The aim was to find, among 12 crystals of space group Cm, a crystal with a bulk modulus of 92 GPa within 3 GPa. Calculations used PET-OMat-S in UPET, one candidate after another. Earlier calculations provide the mean nearest-neighbour distance for all candidates. The table lists them.

```
candidate     mean nearest-neighbour distance (Å)
Si5Ge5SnC                                    2.27
MgNiSe2                                      2.40
Si8Ge5C3                                     2.14
Cs4Sb3P3                                     2.95
SrCaLiPt                                     2.82
AlB6Sb7                                      2.32
Zn3Cd2Se2S3                                  2.42
Ru3Te5Se                                     2.60
AlGa2InSb3As                                 2.62
Al2Sb6PN7                                    2.07
Mg6Se5S                                      2.54
Ni2SbAs                                      2.47
```

Among crystals of space group Cm, a larger mean nearest-neighbour distance mostly goes with a lower bulk modulus, according to earlier results. This trend guided the search. The first calculation, for SrCaLiPt, gives 21 GPa. The result falls short of the target. Si5Ge5SnC, with its smaller mean nearest-neighbour distance of 2.27 Å, gives 76 GPa. A linear estimate places the target near a mean nearest-neighbour distance of 2.11 Å. The closest remaining candidate is Si8Ge5C3, with 2.14 Å, which gives 90 GPa. This crystal meets the target of 92 GPa, and the search ends.